The task is to tune the biaxial strain in the (001) plane for Ti3SiO8 (P2/m) until its density is 4.36 g/cm³, give or take 0.01 g/cm³. Each run is a rigid-ion Morse calculation in LAMMPS. The setting is limited to a fixed set. It can take -3.6, -2.4, -1.2 and 0 %, and nothing in between.

At 0 %, the first run gives 4.18 g/cm³. The value so far is too low. Since stretching a crystal usually lowers its density, the next setting is −2.4 %. It gives 4.30 g/cm³. Draw a straight line through the last two points. It hits the target near −3.6 %. The next run is at −3.6 % and gives 4.36 g/cm³. This is within the tolerance. The search ends after three runs.